**Which biaxial strain in the (001) plane puts the strain normal to the plane of CrFeNi2 (Pmmm) where I want it**

Using SevenNet-l3i5 in SevenNet, I vary the biaxial strain in the (001) plane until the strain normal to the plane of CrFeNi2 (Pmmm) is −1.705 % to within 0.200 %. For this, I am restricted to runs at -1.6, -0.8, +0.8 and +1.6 %.

The first run, at +0.8 %, gives −0.809 %. So far the result is too high. I know that a crystal that is stretched in a plane usually gets thinner across it, so the next setting to try was +1.6 %. It gave −1.567 %. This one is within tolerance: −1.567 % at +1.6 %, after two runs.